# Search over share of Sn replaced by Pb for the target lattice parameter b of SiGeSn (Ima2)

Objective: find the share of Sn replaced by Pb at which the lattice parameter b of SiGeSn (Ima2) reaches 12.9004 Å, within 0.0200 Å. Method: PET-MAD-S 1.6 calculations in UPET 0.3.1. Runs are available only at the following settings: 0, 25, 50, 75 and 100 %.

A first calculation at 50 % returns 12.7637 Å. Too low. To establish the direction, the next run is at 75 %, which gives 12.8888 Å. This is within tolerance of the target, and the search ends.